You vary the biaxial strain in the (0001) plane for Cu3Ge (P-6m2) until its volume per atom comes to 12.95 Å³ within 0.02 Å³. The calculations run in GPAW with PBEsol. For this task, you pick your runs from -1.5, -0.75, 0, +0.75 and +1.5 % and from nothing else.

A first calculation at 0 % gives 12.85 Å³. So far the result is too low. We know that stretching a crystal usually gives it more volume. This tells us which side to search, and the next run uses +0.75 %, which gives 12.96 Å³. This lies within the tolerance, so the search stops.